# CdTe (zinc blende): setting the minimum direct gap by thickness of a film with (110) faces

For CdTe (zinc blende), the question is which thickness of a film with (110) faces gives a minimum direct gap of 1.502 eV, to within 0.030 eV. It is answered with PBEsol calculations in VASP. Only the following settings can be calculated: 4.6, 6.9, 9.1 and 11.4 Å.

At 11.4 Å, the first result is 1.289 eV.

An extreme setting was tried first and gave too low a value. The remaining options all lie on one side, so 6.9 Å comes next: 1.503 eV.

The result is close enough to the target, and no further runs are needed.